# Crystals of space group I4_1md: search by band gap

This section searches 8 crystals of space group I4_1md for a band gap of 0.302 eV within 0.060 eV, calculating one candidate after another with PBEsol in VASP 6.6.1. The geometries were taken from a prior relaxation with PBE. The mean atomic mass of each candidate, known beforehand, is given in the table.

```
candidate  mean atomic mass (u)
TaAs                     127.94
NbN                       53.46
SiGeO4                    27.45
LaPtGe                   135.54
TiSiO4                    23.32
NbNO                      40.97
TiGeO4                    30.75
GeSnO4                    42.56
```

Rule from earlier results, limited to crystals of space group I4_1md: a higher mean atomic mass mostly goes with a smaller band gap. This rule guides the choice.

1. Starting with TaAs, the calculated band gap is 0.000 eV.
2. Too low. Next: NbN, with a lower mean atomic mass (53.46 u). Result: 0.310 eV.

This is the crystal sought. The search is complete after two runs.